The task is to find, among 11 crystals with the spinel structure that contain oxygen, one with a minimum direct gap of 2.69 eV within 0.10 eV. Candidates are calculated one by one with PBEsol in FLEUR. All structures come from an earlier relaxation with PBE.

Known values of the mean atomic mass for all candidates:

| candidate | mean atomic mass (u) |
|---|---|
| Mg2SiO4 | 20.10 |
| CdAl2O4 | 32.91 |
| ZnIn2O4 | 51.29 |
| Ga2CdO4 | 45.12 |
| MgGa2O4 | 32.54 |
| Sc2CdO4 | 38.05 |
| MgIn2O4 | 45.42 |
| ZnAl2O4 | 26.19 |
| CaBi2O4 | 74.58 |
| ZnGa2O4 | 38.40 |
| CaRh2O4 | 44.27 |

Among crystals with the spinel structure that contain oxygen, a higher mean atomic mass has mostly gone with a smaller minimum direct gap in earlier results, and the search uses this as a guide.

For the first candidate, MgGa2O4, the minimum direct gap comes out as 3.04 eV. This is too high, so the next candidate has a higher mean atomic mass: Sc2CdO4, at 38.05 u. It gives 2.65 eV. The result lies within the tolerance, so this crystal is the one sought. The search took two runs.